Calculations with PBEsol in VASP 6.6.1 were used to establish at which pressure the longitudinal speed of sound of BAs (zinc blende) comes to 8.174 km/s, with a tolerance of 0.020 km/s. Of all conceivable settings, runs are possible only at 0, 3, 6, 9 and 12 GPa.

The search was started at 0 GPa, where a value of 7.720 km/s was obtained. A value that was too low was obtained with the first run, which used an extreme setting. Settings on one side only are left to be tried. 3 GPa was run next and yielded 7.851 km/s.

Joining the last two results by a straight line puts the target at roughly 10.4 GPa. At 9 GPa, the nearest available setting, the result was 8.078 km/s. From a straight line through the last two points, the target is expected at approximately 11.5 GPa, so the nearest available setting, 12 GPa, was used next, giving 8.179 km/s. With this result inside the tolerance, the search was concluded after four runs.